# The minimum direct gap of sheets that contain molybdenum: a search for a target value

The task is to find a crystal with a minimum direct gap of 1.15 eV among 11 sheets that contain molybdenum. A result within 0.05 eV counts. We run LDA in CP2K 2026.2, one candidate at a time.

We already know the mean nearest-neighbour distance of every candidate from earlier calculations. Here they are.

| candidate | form | mean nearest-neighbour distance (Å) |
|---|---|---|
| Mo4Te2SeS5 | 2 layers | 2.44 |
| Mo2TeSe3 | 2 layers | 2.54 |
| MoSe2 | turned 180°, Se over a hollow | 2.51 |
| MoAsBr | single layer | 2.56 |
| MoS2 | turned 180°, S over S | 2.39 |
| Mo2Te3Se | single layer | 2.65 |
| CrMoO6 | single layer | 1.70 |
| Mo3SeS5 | single layer | 2.40 |
| MoTe2 | turned 180°, Te over Te | 2.71 |
| CdMoSeO6 | single layer | 1.81 |
| Mo3Se2S4 | 2 layers | 2.41 |

Among sheets that contain molybdenum, a larger mean nearest-neighbour distance mostly goes with a smaller minimum direct gap. This guides our choice. First up: CrMoO6. We get a minimum direct gap of 1.42 eV. Since the value exceeds the target, the next candidate should have a larger mean nearest-neighbour distance. This is MoS2, at 2.39 Å, which yields 1.88 eV. The value for MoS2 went the wrong way. A rule of thumb is only a tendency. Clearly the mean nearest-neighbour distance is not the whole story. We keep searching. Since the value exceeds the target, the next candidate should have a larger mean nearest-neighbour distance. This is MoTe2, at 2.71 Å, which yields 1.16 eV. So this is the crystal that matches the target of 1.15 eV. The search ends.